We want to find the biaxial strain in its plane at which HfTeS (single layer) attains a film height of 3.042 Å, to within 0.007 Å. This is done with a series of calculations using PET-MAD-S 1.6 in UPET 0.3.1. The calculations, however, can only be carried out at -1.2, 0, +1.2 and +2.4 %, and at no other settings.

We begin at -1.2 %, where the calculation yields 3.178 Å. The first run already used a setting at one end of the available range, and its value came out too high. Only settings on one side of it are therefore left to try, so the search moves on to 0 %, which gives 3.135 Å. From the last two points, a straight line hits the target at about +2.6 %. Running at +2.4 %, as close as the settings allow, yields 3.046 Å. That is within the tolerance around the target of 3.042 Å, which brings the search to an end.